One at a time, 9 crystals of space group P3m1 are calculated with HSEsol in VASP until one gives a band gap of 1.77 eV within 0.08 eV. Crystal structures were relaxed beforehand with r2SCAN. Each candidate's mean atomic mass, available beforehand, is tabulated below.

```
candidate    mean atomic mass (u)
Ga2SbAs                     84.03
CdHgTeSe                   129.89
ScInN2                      46.95
Zn3Hg3Se2S4                 90.34
Ga2SbN                      68.80
ZnSiN2                      30.37
Ga2SbP                      73.05
Zn3HgSe2S2                  77.35
TiSiC2                      24.99
```

For crystals of space group P3m1, earlier results show that a higher mean atomic mass mostly goes with a smaller band gap. This trend guides the choice of the next candidate.

First in line is Ga2SbN, with a band gap of 0.00 eV.

A lower mean atomic mass is needed, and TiSiC2 (24.99 u) is calculated next, returning 1.81 eV.

Matching the target of 1.77 eV, this crystal is the one sought, found after two runs.